Control of lattice parameter b in ZnSiN2 (Pna2_1) by pressure

The aim is to find the pressure that brings the lattice parameter b of ZnSiN2 (Pna2_1) to 6.1057 Å with a tolerance of 0.0080 Å. Calculations are carried out at the PBEsol level in Quantum ESPRESSO. No settings other than 0, 5, 10, 15 and 20 GPa were included in the calculations.

Starting at 0 GPa, we obtain 6.2363 Å. The present value is too high. Because pressure usually shortens the lattice parameters, the appropriate next setting is 5 GPa, and this yields 6.1880 Å. A straight line through the last two runs reaches the target at approximately 13.5 GPa. The nearest available setting, 15 GPa, gives 6.1049 Å. The search is complete: 15 GPa gives 6.1049 Å, meeting the target after three runs.